The question here: at what share of Mo replaced by W does the formation energy of ZrMo2N3 (Cmc2_1) reach -0.71 eV/atom, within 0.01 eV/atom? We answer it with PET-MAD-S 1.6 calculations in UPET. Only the settings 0, 25, 50, 75 and 100 % can actually be computed here.

Our first calculation is at 50 %, and it gives -0.80 eV/atom.

That is too low, and one run cannot tell us which way to go, so we try 25 % next. It gives -0.85 eV/atom.

From a linear estimate, the target should lie near 95 %. The closest setting available is 100 %, giving -0.71 eV/atom.

That meets the target, so we stop after three runs.